PtSn (NiAs type): the share of Pt replaced by Ag needed for a wanted distance to the site's neighbours

At which share of Pt replaced by Ag does the distance to the site's neighbours of PtSn (NiAs type) reach 2.9077 Å, within 0.0060 Å? I answer this with PBE calculations in CP2K. Available settings: 0, 6.25, 12.5 and 25 %. Calculations at other settings are not possible.

Run one, at 6.25 %: 2.8460 Å. That is too low, and one run does not show which way to go, so I try 12.5 %. It gives 2.8475 Å.

The value moved the right way but stopped short, so I try 25 %, further along. It gives 2.9039 Å. That is within the tolerance, so the search ends here.

The table below lists every run described above, in the order I made them.

```
share replaced (%)  mean distance to neighbours (Å)
6.25                                         2.8460
12.5                                         2.8475
25                                           2.9039
```